Which of 8 crystals of space group Imma has a formation energy of -2.8288 eV/atom, within a tolerance of 0.0800 eV/atom? To answer this, the formation energy of individual candidates is calculated in turn with PBEsol in CP2K.

The following table lists the volume per atom of the candidates, taken from earlier calculations.

| candidate | volume per atom (Å³) |
|---|---|
| HfSnTe4 | 32.2 |
| SrSnO3 | 13.7 |
| BaSrO2 | 19.5 |
| Rb4HCl3 | 33.4 |
| HfSnS4 | 23.0 |
| TiSnSe4 | 24.9 |
| HfSnSe4 | 26.4 |
| CaTa2SnO7 | 13.2 |

In selecting candidates, use is made of the observation, based on earlier results for crystals of space group Imma, that a larger volume per atom is mostly associated with a higher formation energy.

The search begins with SrSnO3, for which the calculation gives -2.2104 eV/atom.

The result is above the target, which points to a crystal with a smaller volume per atom. For CaTa2SnO7, with a volume per atom of 13.2 Å³, the value obtained is -2.7907 eV/atom.

This crystal is therefore the one that was sought, and the search ends after two runs.